## The effective electron mass of crystals of three elements compared with a target value

Among 9 crystals of three elements, a crystal with an effective electron mass of 0.381 mₑ, within 0.009 mₑ, is sought. Calculations with PBEsol in Quantum ESPRESSO 7.5 are carried out for one candidate after another.

Listed below, for each candidate, is the band gap as obtained in earlier calculations.

<table>
<tr><th>candidate</th><th>structure</th><th>band gap (eV)</th></tr>
<tr><td>KLiBr2</td><td>P4/mmm</td><td>3.93</td></tr>
<tr><td>Sr2ClF3</td><td>R3m</td><td>5.90</td></tr>
<tr><td>Mg3CdO4</td><td>Amm2</td><td>1.71</td></tr>
<tr><td>WTeO6</td><td>P4mm</td><td>0.42</td></tr>
<tr><td>HfSi5N8</td><td>F-43m</td><td>3.14</td></tr>
<tr><td>Ga2BP3</td><td>I-4m2</td><td>0.52</td></tr>
<tr><td>CuAg3I4</td><td>P-43m</td><td>1.05</td></tr>
<tr><td>SrCa2N2</td><td>P-3m1</td><td>1.65</td></tr>
<tr><td>Sr3SeS2</td><td>P-3m1</td><td>2.11</td></tr>
</table>

For crystals of three elements, earlier results indicate that the band gap and the effective electron mass mostly rise together. Candidates were therefore chosen on this basis.

First, SrCa2N2 is calculated, giving an effective electron mass of 0.262 mₑ.

With the result too low, KLiBr2 is taken next, as its band gap of 3.93 eV is larger. It gives 0.384 mₑ.

The target of 0.381 mₑ is matched within the tolerance by this crystal, and the search was closed after two runs.